Among 11 films that contain oxygen, we seek one with an ionisation energy of 6.230 eV to within 0.100 eV, calculating the ionisation energy with AM05 in SIESTA for one candidate at a time. The crystal structures had previously been relaxed with PBE.

The band gap of each candidate, known from earlier calculations, is listed below.

| candidate | crystal structure | film | band gap (eV) |
|---|---|---|---|
| MgZnO2(100) | C2/m | 12.9 Å | 2.301 |
| SiO2(110) | I-4 | 6.3 Å | 3.540 |
| MgO(100) | P4_2/mnm | 11.1 Å | 2.974 |
| Al2O3(0001) | R-3c | 8.7 Å | 4.834 |
| HfO2(010) | P2_1/c | 7.8 Å | 2.343 |
| Ba2LaNbO6(010) | C2/m | 6.1 Å | 2.802 |
| ZrO2(100) | I4_1/amd | 8.1 Å | 3.641 |
| NaAlO2(010) | Pna2_1 | 10.6 Å | 3.081 |
| TiO2(001) | Pnma | 18.1 Å | 2.413 |
| Zr3HfO8(001) | Immm | 10.4 Å | 2.580 |
| LuNbO4(001) | P2/c | 10.5 Å | 3.140 |

In the case of films that contain oxygen, earlier work shows that a larger band gap is largely associated with a higher ionisation energy, and the search is steered accordingly. We begin with ZrO2(100), for which the ionisation energy is 6.606 eV. Since the result lies above the target, the next candidate should have a smaller band gap. The choice is SiO2(110) (3.540 eV), giving 8.165 eV. The result for SiO2(110) moved away from the target, contrary to the rule of thumb, indicating that the band gap alone does not determine the outcome. The search therefore continues. With the value too high, a smaller band gap is sought, and TiO2(001) (2.413 eV) is selected. It returns 6.197 eV. TiO2(001) meets the target with 6.197 eV, after three runs.